We search for the biaxial strain in the (001) plane that brings the in-plane stress of ThO2 (fluorite) to -4.332 GPa, allowing 0.800 GPa, using PBEsol in the unnamed plane-wave code. Calculations can be done at -2, -1, +1 and +2 % only, which sets the resolution of the answer.

At -2 %, the first result is -8.610 GPa.

So far the result is too low. It is known that more stretching needs more tensile stress. This points to +1 % as the next setting, which yields 4.047 GPa.

The straight line through the last two results meets the target at roughly -1.0 %. Running at the nearest setting, -1 %, gives -4.222 GPa.

This is within the tolerance, so the search stops here.